The aim is a volume per atom of 15.86 Å³, within 0.30 Å³, among 11 crystals that contain titanium. Each candidate gets its own PBE calculation in CP2K.

Below, each candidate with its mean atomic mass, which is known beforehand.

```
candidate	mean atomic mass (u)
Ti3Co2PtSi2Ge (Amm2)	65.04
Ti2Ta2CN (Cmmm)	80.61
TiNb4C2N3 (R-3m)	48.55
CsLaTiNbO6 (F-43m)	50.86
TiAlW2 (Heusler)	110.63
Ti3CoSi3Ge (Pm)	44.93
HfTi2V2Si3 (Pm)	57.55
Ti2C (R-3m)	35.91
TiZnBi2 (P3m1)	132.80
TiPt (Pmma)	121.47
Ti2InS3 (P-3m1)	51.12
```

Among crystals that contain titanium, a higher mean atomic mass has mostly gone with a larger volume per atom in earlier results, so the choice is made with that in mind.

The search starts with TiNb4C2N3, whose volume per atom comes out at 10.87 Å³. Since this falls short, a candidate with a higher mean atomic mass is chosen: Ti2Ta2CN (80.61 u), which returns 13.25 Å³. A linear estimate from the last two results places the target near a mean atomic mass of 115.77 u. The closest remaining candidate is TiAlW2 (110.63 u), which gives 15.67 Å³. This is the crystal we were looking for, so the search stops here.